Crystals of space group R-3 screened for a given refractive index

The question is which of 9 crystals of space group R-3 has a refractive index of 1.969, within 0.020. The refractive index is calculated for one candidate at a time with PBEsol in VASP 6.6.1. The minimum direct gap of each candidate, known from earlier calculations, is listed in the table below.

| candidate | minimum direct gap (eV) |
|---|---|
| YAlO3 | 4.8 |
| CsAlC2O6 | 4.8 |
| RbAlC2O6 | 4.9 |
| MgHfO3 | 5.0 |
| CaTiO3 | 3.7 |
| WTeO6 | 2.4 |
| Li8SnO6 | 4.1 |
| MgSnO3 | 2.9 |
| La2ScAlO6 | 4.4 |

Previous calculations on crystals of space group R-3 mostly show a lower refractive index for those with a larger minimum direct gap. The search was guided accordingly. The first candidate is CaTiO3, for which 2.181 is obtained. Since the value is too high, a larger minimum direct gap is looked for. La2ScAlO6 (4.4 eV) is chosen and gives 2.230. The rule of thumb is not followed by La2ScAlO6, whose result lies further from the target. Other factors than the minimum direct gap must play a part, and the search is continued. Since the value is too high, a larger minimum direct gap is looked for. MgHfO3 (5.0 eV) is chosen and gives 1.988. The target of 1.969 is met within the tolerance, so this crystal is the one that was looked for.